Finding a target band gap among crystals of three elements

We search 13 crystals of three elements for a band gap of 4.2 eV, within 0.2 eV. Each candidate is calculated in turn with B3LYP in VASP 6.6.1. All structures were first relaxed with PBEsol. The calculations here used those structures. The table below gives the known mean atomic mass of each candidate.

```
candidate	structure	mean atomic mass (u)
Tl3AsS3	R3m	112
Al3InP4	R3m	40
SiPbC2	P6_3mc	65
Cd5SeS4	I-4m2	77
YAl3N4	Cm	28
TiSiO4	F-43m	23
ZnCdO2	Pmc2_1	52
Zn4PbSe5	R3m	86
LiBrF	I4/mmm	35
SrTiO3	Amm2	37
ZnSnO3	Pnma	46
CsMgCl3	R-3m	53
Ga2AsP	Ima2	61
```

In earlier results for crystals of three elements, the mean atomic mass and the band gap mostly move in opposite directions. A higher mean atomic mass thus points to a smaller band gap. This guides the choice.

We start with LiBrF. The calculated band gap is 1.9 eV.

Since the result is too low, TiSiO4 comes next. Its mean atomic mass of 23 u is lower. The calculation gives 6.1 eV.

By a straight line through the last two results, the target needs a mean atomic mass of about 28 u. We pick YAl3N4, whose mean atomic mass of 28 u is closest. It gives 4.3 eV.

This is the crystal that was sought.